Target: density of Pb2SeS (R-3m) equal to 7.706 g/cm³ (tolerance 0.005 g/cm³). Varied: biaxial strain in the (0001) plane. Method: r2SCAN, VASP. The data set contains runs at 0, +0.5, +1 and +1.5 % and at no other settings.

Starting value: 7.780 g/cm³ at 0 %. Value so far: too high. Physically, stretching a crystal usually lowers its density. The search therefore moves to +1 %, with the result 7.707 g/cm³. That lies within the tolerance, so no further runs are made.